I want to find the biaxial strain in the (100) plane at which Ni8Si7Ge (Pm) has a volume per atom of 11.85 Å³, to within 0.02 Å³. The runs use PBEsol in VASP 6.6.1. The calculations can be set up at -2, -1, 0, +1 and +2 %, and at no other settings.

Starting at 0 %, the calculation gives 11.98 Å³.

So far the result is too high. It is known that stretching a crystal usually gives it more volume. That points to −2 % as the next setting, and it gives 11.74 Å³.

The straight line through the two latest points crosses the target at roughly −1.1 %. At −1 %, the nearest setting, the value is 11.86 Å³.

The result is within the tolerance, so no further runs are needed. The search took three runs in total.